Target: a Young's modulus of 92.33 GPa, with a tolerance of 3.00 GPa. Candidates: 10 crystals of space group P6_3/mmc. Each is calculated in turn with PET-OMat-S+D3(BJ) in UPET.

From earlier calculations, the formation energy of each candidate is already known:

| candidate | formation energy (eV/atom) |
|---|---|
| WMo3S8 | −1.00 |
| InTe | −0.29 |
| CsHgSb | −0.34 |
| InSe | −0.49 |
| NaBeBi | 0.06 |
| CaReH9 | −0.28 |
| WS2 | −0.95 |
| ScN | −1.98 |
| SrReH9 | −0.32 |
| InS | −0.60 |

Earlier results for crystals of space group P6_3/mmc show that those with a higher formation energy mostly have a lower Young's modulus. We use this to guide the choice.

The calculation for CsHgSb, our first candidate, gives a Young's modulus of 31.91 GPa. Because the result is too low, WMo3S8 is calculated next. Its formation energy of −1.00 eV/atom is lower, and it yields 91.72 GPa. The result is close enough to 92.33 GPa, so we have found the crystal we were after.